For FeSn2 (I4/mcm), we look for the share of Sn replaced by Pb that brings the formation energy to 0.2516 eV/atom, within 0.0060 eV/atom. Each run uses r2SCAN in VASP 6.6.1. The runs are limited to 0, 25, 50, 75 and 100 %, and nothing in between.

Our first try is at 50 %, and it comes out at 0.2289 eV/atom.

We need a higher value but can't tell the direction from one run, so we check 0 %. It gives 0.1363 eV/atom.

The last step takes us further off, so we switch sides and run 75 %. It gives 0.2514 eV/atom.

This one lands close enough to 0.2516 eV/atom, inside the tolerance, and the search ends.